Which of the crystals of two elements has the wanted density?

Here we search among 10 crystals of two elements for one with a density of 2.84 g/cm³, within 0.20 g/cm³. Each candidate is calculated in turn with OFR2 in VASP. The table below lists the known mean atomic mass of each candidate.

```
candidate,structure,mean atomic mass (u)
CdS,P6_3mc,72.2
BSb,R-3m,66.3
VS2,rutile,38.4
AlSb,NiAs type,74.4
HfSe2,Pca2_1,112.1
InN,wurtzite,64.4
PtSi2,fluorite,83.8
CoPt,P4/mmm,127.0
BP,R-3m,20.9
Nb7W,I4/mmm,104.3
```

Previous results for crystals of two elements point to a simple trend, in which those with a higher mean atomic mass mostly also have a higher density. The choice of candidates follows this trend.

1. AlSb goes first, with a density of 5.35 g/cm³.
2. The result is above the target, so we pick a crystal with a lower mean atomic mass. InN, at 64.4 u, gives 6.86 g/cm³.
3. The result for InN moved away from the target, against the rule of thumb, so the mean atomic mass is not all that counts. We carry on with the search. To bring the result down, we choose VS2, whose mean atomic mass is lower at 38.4 u. The calculation gives 3.74 g/cm³.
4. The straight line through the last two results meets the target at a mean atomic mass of about 30.9 u, so BP, with 20.9 u, comes next. It gives 2.95 g/cm³.

This crystal meets the target of 2.84 g/cm³ within the tolerance, which ends the search after four runs.